Finding the thickness of a film with (010) faces that gives LiPbIO (C2/m) a target minimum direct gap

The task is to find the thickness of a film with (010) faces at which LiPbIO (C2/m) has a minimum direct gap of 2.64 eV, to within 0.03 eV. The calculations use PBE in GPAW. We can only run the calculation at the following settings: 4.1, 6.1, 8.1 and 10.1 Å.

At 6.1 Å, the starting point, the result is 2.90 eV. The value is above the target, but one run does not show the direction. So we try 8.1 Å, which gives 2.75 eV.

The last step went the right way but not far enough, so we go further, to 10.1 Å. This gives 2.64 eV. That is within the tolerance, and the search ends here.